The isotropic strain at which CdTe (zinc blende) reaches a set band gap

The task is to find the isotropic strain at which the band gap of CdTe (zinc blende) reaches 0.51 eV, within 0.02 eV. Calculations with PBEsol in the unnamed code answer this. Calculations are available only at -3, -2.5, -2, -1.5, -1, -0.5, 0, +0.5, +1, +1.5, +2, +2.5 and +3 %.

The first run is at 0 %. It gives 0.65 eV.

This value is too high. One run does not show which way to go. A second run is therefore made at +0.5 %. It gives 0.61 eV.

The direction is right, the step too short. The next setting is +1 %. It yields 0.56 eV.

By a straight line through the last two results, the target lies at about +1.50 %. Of the available settings, +1.5 % is nearest. It yields 0.52 eV.

The result matches the target of 0.51 eV within the tolerance. No further run is needed.